**Adjusting strain along [010] under uniaxial stress to reach a set effective hole mass for HfTiO4 (Pmmm)**

The strain along [010] under uniaxial stress is sought at which HfTiO4 (Pmmm) has an effective hole mass of 2.223 mₑ (tolerance 0.010 mₑ). Runs are done with rSCAN in VASP. No settings other than -1.5, -0.75, 0, +0.75 and +1.5 % can be run.

Starting at 0 %, the result is 2.142 mₑ. Since the value is too low and one run does not show the trend, the next run is at -1.5 %. Result: 2.032 mₑ. Since the last step increased the deviation, the search switches to +0.75 %, which yields 2.217 mₑ. The search ends here, since the result is close enough to the target. Total: three runs.